Target volume per atom of AlBiO3 (R3c): scan in biaxial strain in the (0001) plane

Calculations with VASP 6.6.1 at the r2SCAN level are used to find the biaxial strain in the (0001) plane at which AlBiO3 (R3c) has a volume per atom of 11.413 Å³ ± 0.040 Å³. Runs exist for -2, -1, 0, +1 and +2 % only. Other settings are not covered.

The first run, at -2 %, gives 10.672 Å³. Value so far: too low. Physically, stretching a crystal usually gives it more volume. The search therefore moves to 0 %, with the result 11.018 Å³. A straight line through the last two runs reaches the target at about +2.3 %. The nearest available setting is +2 %, which gives 11.394 Å³. This value meets the target within the tolerance, and the search is finished after three runs.

Table of runs, in the order performed:

```
strain (%)  volume per atom (Å³)
-2                        10.672
0                         11.018
2                         11.394
```